## A target density among crystals of space group P6/mmm

Which of 17 crystals of space group P6/mmm has a density of 8.76 g/cm³, within 0.30 g/cm³? We calculate the density for one candidate at a time with r2SCAN in the unnamed plane-wave code.

The candidates and their known mean atomic mass are as follows.

```
candidate  mean atomic mass (u)
PtSn                     156.90
TbYZn4                    84.89
FeSb                      88.80
LaHg2                    180.03
KBi4IO6                   91.49
IrSn                     155.47
SrGe2                     77.63
CuC6                      19.37
SrGa2Au3                 136.33
TiC2                      23.96
Zn2Bi                    113.25
LaAl3Pd2                  72.12
Mn3CdGe2                  70.41
RhPb                     155.06
SrGa2Pt3                 135.38
LiCu2                     44.68
TbYGa4                    87.79
```

A guide for crystals of space group P6/mmm: when the mean atomic mass is higher, the density is mostly higher. Earlier results show this.

Starting with FeSb, we obtain 7.78 g/cm³. Since the value is too low, the next candidate has a higher mean atomic mass. That is KBi4IO6, with 91.49 u. Its result is 5.88 g/cm³. KBi4IO6 breaks the rule, since its result moved away from the target. The mean atomic mass alone does not decide. We continue. Since the value is too low, the next candidate has a higher mean atomic mass. That is SrGa2Au3, with 136.33 u. Its result is 10.97 g/cm³. Assuming a straight line through the last two results, the target lies at a mean atomic mass of about 116.86 u. We pick Zn2Bi, whose mean atomic mass of 113.25 u is closest, and get 8.83 g/cm³. That matches the target of 8.76 g/cm³. The search ends here.